Task: find the strain along [010] under uniaxial stress at which the mean nearest-neighbour distance of ZnCdSeS (Pm) reached 2.4203 Å, within 0.0006 Å. Calculations were run with r2SCAN in GPAW 26.7.0. Only the settings -2, -1, 0, +1 and +2 % were available for runs.

The series began at 0 %, with a result of 2.4262 Å.

The value so far was too high. Since stretching a crystal usually moves its atoms apart, the next run used -1 %, on the side this pointed to, and gave 2.4235 Å.

From a straight line through the last two points, the target lay at about -2.2 %. At -2 %, the nearest available setting, the result was 2.4201 Å.

The result lay within the tolerance, so the search stopped there.

Each run described above is listed here in the order it was done.

| strain (%) | mean nearest-neighbour distance (Å) |
|---|---|
| 0 | 2.4262 |
| -1 | 2.4235 |
| -2 | 2.4201 |